This search seeks the biaxial strain in the (010) plane at which the volume per atom of TaNbO4 (P2_1/c) equals 11.84 Å³ within 0.01 Å³, computed with PBE in VASP. Calculations are available only at -1.5, -1, -0.5 and 0 %.

We begin at -0.5 % and obtain 11.95 Å³.
With the value too high, the next step follows from physics: stretching a crystal usually gives it more volume. Hence -1.5 %, giving 11.85 Å³.
After two runs, the result at -1.5 %, 11.85 Å³, matches the target.